Calculations with SevenNet-l3i5 in SevenNet 0.13.0 were made, one candidate at a time, to find which of 15 crystals that contain boron reached a transverse speed of sound of 2.927 km/s, within 0.100 km/s. Each candidate's mean atomic mass was available in advance and is shown in the table below.

| candidate | structure | mean atomic mass (u) |
|---|---|---|
| AlB5P6 | Cm | 22.2 |
| Ba3Mg2ZnB3O9F3 | R3 | 36.2 |
| B2SbN3 | Cmc2_1 | 30.9 |
| GaBP2 | P-4m2 | 35.6 |
| FeCoB2 | P2_1/m | 34.1 |
| LuGaB4 | Cmmm | 48.0 |
| B6PN5 | Cm | 13.8 |
| InB2N3 | Cmc2_1 | 29.7 |
| CoNiB2 | P2_1/m | 34.8 |
| ZrRu3B2 | P6/mmm | 69.3 |
| NaBO2 | P2_1/c | 16.4 |
| GaBSbAs | R3m | 69.3 |
| LaAl2B | P6_222 | 50.9 |
| YCoNi3B | C222 | 55.8 |
| LiSiBSe4 | I-4 | 51.7 |

In selecting candidates, I relied on the trend found earlier for crystals that contain boron: those with a higher mean atomic mass mostly showed a lower transverse speed of sound.

The first candidate was GaBSbAs, whose transverse speed of sound came out as 2.282 km/s. The value fell short of the target, and YCoNi3B, whose mean atomic mass of 55.8 u was lower, was calculated next. It gave 2.858 km/s. This was the crystal that had been sought, and the search ended there.